### The linear thermal expansion coefficient at 300 K of crystals that contain oxygen and the search for a target value

The question is which of 14 crystals that contain oxygen has a linear thermal expansion coefficient at 300 K within 1.00 ×10⁻⁶/K of 39.53 ×10⁻⁶/K. Calculations with PBEsol in Quantum ESPRESSO are made for one candidate after another. Earlier calculations provide the shear modulus of the candidates. The following table summarises them.

| candidate | structure | shear modulus (GPa) |
|---|---|---|
| Rb2O | antifluorite | 10.0 |
| BaSb2O6 | P-31m | 41.2 |
| GeO2 | Pa-3 | 153.4 |
| NaCoO2 | R-3m | 94.1 |
| TiO2 | P2_1/c | 102.6 |
| La2SeO2 | P-3m1 | 51.1 |
| La2SO2 | P-3m1 | 53.6 |
| NaIO4 | I4_1/a | 15.7 |
| SiO2 | Pa-3 | 225.9 |
| YOF | R-3m | 67.6 |
| NaNbO2 | P6_3/mmc | 93.2 |
| BaO | rock salt | 38.5 |
| ScAsO4 | I4_1/amd | 71.7 |
| KScO2 | R-3m | 68.1 |

For crystals that contain oxygen, earlier results link shear modulus and linear thermal expansion coefficient at 300 K. Those with a higher shear modulus mostly have a smaller linear thermal expansion coefficient at 300 K. This relation guides the choice.

The first candidate is KScO2. Its linear thermal expansion coefficient at 300 K comes out as 12.35 ×10⁻⁶/K.

A result that is too low calls for a lower shear modulus. The candidate Rb2O has 10.0 GPa. It yields 38.89 ×10⁻⁶/K.

The result meets the target of 39.53 ×10⁻⁶/K within the tolerance. This crystal is the one sought, and the search ends after two runs.